This search concerns 8 crystals of four elements, of which one with a bulk modulus within 6 GPa of 191 GPa is to be found. Each candidate is evaluated separately in the unnamed code with PBEsol. The following values of volume per atom were taken from earlier calculations on the candidates.

```
candidate,structure,volume per atom (Å³)
MgZr2IN3,P4/mmm,15.169
Al2InSb2As,Cm,28.516
NaScZn4N4,P2/m,11.235
Na2AlGaS4,I-4,22.360
Mg2SiGeO6,R3,9.306
Ti4Al3CoCu8,P4/mmm,13.114
ZrHf2TiN2,Amm2,14.485
Mn2FeAs6C6,P-31m,19.471
```

The choice of candidates is guided by earlier results for crystals of four elements, in which a larger volume per atom mostly goes with a lower bulk modulus. A first calculation for Al2InSb2As gave a bulk modulus of 54 GPa. Being below the target, the result points to a smaller volume per atom. For MgZr2IN3 (volume per atom 15.169 Å³), the calculation gave 113 GPa. As the last result is too low, Mg2SiGeO6, with a smaller volume per atom (9.306 Å³), was calculated next and gave 187 GPa. This is within the tolerance of the target, so this crystal is the one sought, and the search was ended after three runs.